## Finding the strain along [110] under uniaxial stress that gives RbZn4As3 (P4/mmm) a chosen volume per atom

We look for the strain along [110] under uniaxial stress that brings the volume per atom of RbZn4As3 (P4/mmm) to 21.77 Å³, with a tolerance of 0.01 Å³, using PBEsol calculations in GPAW 26.7.0. The runs are restricted to -1.6, -0.8, 0, +0.8 and +1.6 %, and no other settings can be used.

At −0.8 %, the first calculation gives 21.72 Å³. At this stage the value is too low. We know that stretching a crystal usually gives it more volume, so we move to +0.8 % and obtain 21.81 Å³. A straight line through the last two runs reaches the target at about +0.09 %. The nearest available setting is 0 %, which gives 21.77 Å³. As this falls within the tolerance, we stop the search, having made three runs in total.

The runs discussed so far are summarised below, in the order in which they were performed.

```
strain (%),volume per atom (Å³)
-0.8,21.72
0.8,21.81
0,21.77
```